For ScNbPb2O6 (Amm2), the strain normal to the plane depends on the biaxial strain in the (001) plane. The aim is to find the setting that gives −0.889 % within a tolerance of 0.200 %, and PBEsol calculations in GPAW are used for this. The settings at which a calculation may be performed are restricted to -2, -1, +1 and +2 %.

First, the calculation is carried out at +2 %. The result is −1.504 %. It is known that a crystal that is stretched in a plane usually gets thinner across it. With the current value too low, the setting is therefore moved to −1 %, and 0.823 % is obtained.

If the last two points are joined by a straight line, the target is met at roughly +1.2 %. At +1 %, the nearest setting that can be used, the result is −0.771 %. The result agrees with the target within the tolerance, so the search is stopped after three runs.